Screening films with (110) faces that contain boron for a target surface energy

Out of 12 films with (110) faces that contain boron, the goal is one with a surface energy of 1.85 J/m², within 0.10 J/m². Candidates are calculated one after another with PBEsol in GPAW 26.7.0. Earlier calculations give the following mean nearest-neighbour distances for the candidates:

<table>
<tr><th>candidate</th><th>crystal structure</th><th>film</th><th>mean nearest-neighbour distance (Å)</th></tr>
<tr><td>NaBS2(110)</td><td>P2_1/c</td><td>8.5 Å</td><td>1.9993</td></tr>
<tr><td>Ca3BN3(110)</td><td>P4/mmm</td><td>12.5 Å</td><td>1.8852</td></tr>
<tr><td>CuBS2(110)</td><td>I-42d</td><td>3.5 Å</td><td>1.9172</td></tr>
<tr><td>BN(110)</td><td>zinc blende</td><td>6.4 Å</td><td>1.5055</td></tr>
<tr><td>BP(110)</td><td>zinc blende</td><td>11.2 Å</td><td>1.9304</td></tr>
<tr><td>BeAlB(110)</td><td>half-Heusler</td><td>7.0 Å</td><td>2.0946</td></tr>
<tr><td>LaB6(110)</td><td>Pm-3m</td><td>8.8 Å</td><td>1.8615</td></tr>
<tr><td>MoB4(110)</td><td>Immm</td><td>5.1 Å</td><td>1.8052</td></tr>
<tr><td>FeNiB(110)</td><td>Fmmm</td><td>7.1 Å</td><td>2.0352</td></tr>
<tr><td>GaB2As3(110)</td><td>Cmc2_1</td><td>16.1 Å</td><td>2.1217</td></tr>
<tr><td>CaB6(110)</td><td>Pm-3m</td><td>8.8 Å</td><td>1.8455</td></tr>
<tr><td>FeCoB(110)</td><td>Fmmm</td><td>3.5 Å</td><td>1.9652</td></tr>
</table>

Among films with (110) faces that contain boron, a larger mean nearest-neighbour distance has mostly gone together with a lower surface energy in earlier results, and we can use that to pick candidates. For CaB6(110), the first one tried, the surface energy is 3.11 J/m². That is too high, so the next candidate should have a larger mean nearest-neighbour distance: FeNiB(110), with 2.0352 Å. It gives 2.75 J/m². Too high. A larger mean nearest-neighbour distance should help, so GaB2As3(110) is next, with a mean nearest-neighbour distance of 2.1217 Å, and it gives 0.94 J/m². A straight line through the last two results puts the target at a mean nearest-neighbour distance of about 2.0782 Å. Of the remaining candidates, BeAlB(110) comes nearest (2.0946 Å), and it gives 1.92 J/m². So this crystal is the one, found after four runs.